# Selection from crystals of space group Pm-3m by longitudinal speed of sound

The aim was to find which of 13 crystals of space group Pm-3m had a longitudinal speed of sound of 2.194 km/s, within 0.100 km/s. The longitudinal speed of sound was calculated for one candidate at a time with PBEsol in VASP. The table below lists the mean nearest-neighbour distance of each candidate, taken from earlier calculations.

```
candidate,mean nearest-neighbour distance (Å)
RbNa3F4,2.52
Li8SeO3,2.13
CsRb3I4,3.70
CsNa3I4,3.45
Ba3CdO4,2.67
La3ScAs4,2.99
La4AsP3,3.01
Ba3PbTe4,3.42
Mg8SiPb3,2.84
YSc3Sb4,2.95
K4ClF3,2.83
K4HF3,2.68
Sr3CaSe4,3.07
```

Among crystals of space group Pm-3m, earlier results had shown that the longitudinal speed of sound was mostly lower where the mean nearest-neighbour distance was larger. The candidates were picked with this in mind.

1. The first candidate was CsNa3I4, with a longitudinal speed of sound of 2.470 km/s.
2. Since the value exceeded the target, CsRb3I4, with its larger mean nearest-neighbour distance of 3.70 Å, was taken next, giving 2.175 km/s.

This one fell within the tolerance and was taken as the result of the search for 2.194 km/s.